Which of 11 point defects in crystals that contain copper has a maximum gap near the Fermi level of 0.429 eV, within 0.070 eV? I calculate the maximum gap near the Fermi level candidate by candidate with r2SCAN in the unnamed plane-wave code. The table below lists the distance to the site's neighbours of each candidate, taken from earlier calculations.

```json
[
  {"candidate": "Cu2ZnSnSe4", "crystal structure": "I-4", "defect": "25% Cd", "mean distance to neighbours (Å)": 2.645},
  {"candidate": "Cd3Cu2Sn3O8", "crystal structure": "C2", "defect": "Al-doped, cell of 32 atoms", "mean distance to neighbours (Å)": 1.798},
  {"candidate": "Ga2CuAgTe2Se2", "crystal structure": "C2", "defect": "10% Zn", "mean distance to neighbours (Å)": 2.536},
  {"candidate": "Cu2GeO4", "crystal structure": "I4_1/amd", "defect": "Ga-doped, cell of 28 atoms", "mean distance to neighbours (Å)": 1.861},
  {"candidate": "GaCuSiSe4", "crystal structure": "I-4", "defect": "Zn-doped, cell of 35 atoms", "mean distance to neighbours (Å)": 2.448},
  {"candidate": "HfCu2Se3", "crystal structure": "C2/m", "defect": "P-doped, cell of 24 atoms", "mean distance to neighbours (Å)": 2.532},
  {"candidate": "CaCu2S2", "crystal structure": "P-3m1", "defect": "As-doped, cell of 45 atoms", "mean distance to neighbours (Å)": 2.379},
  {"candidate": "Cu2O", "crystal structure": "Pn-3m", "defect": "In-doped, cell of 48 atoms", "mean distance to neighbours (Å)": 2.344},
  {"candidate": "CuAgHgSnS4", "crystal structure": "I-4", "defect": "Bi-doped, cell of 32 atoms", "mean distance to neighbours (Å)": 2.638},
  {"candidate": "In4CuAg3Te8", "crystal structure": "P-4", "defect": "Tl-doped, cell of 32 atoms", "mean distance to neighbours (Å)": 2.895},
  {"candidate": "CuScO2", "crystal structure": "P6_3/mmc", "defect": "Hf-doped, cell of 32 atoms", "mean distance to neighbours (Å)": 2.101}
]
```

For point defects in crystals that contain copper, earlier results show the distance to the site's neighbours and the maximum gap near the Fermi level mostly moving in opposite directions: a larger distance to the site's neighbours, a smaller maximum gap near the Fermi level. I choose the candidates with this in mind.

I begin with As-doped CaCu2S2 and obtain a maximum gap near the Fermi level of 1.494 eV. With the result above the target, I go to a larger distance to the site's neighbours and calculate Tl-doped In4CuAg3Te8 (2.895 Å). It gives 0.281 eV. The value is below the target. I move to Cu2ZnSnSe4 with 25% Cd, whose distance to the site's neighbours is smaller (2.645 Å), and obtain 0.423 eV. This is the crystal sought. The search is complete.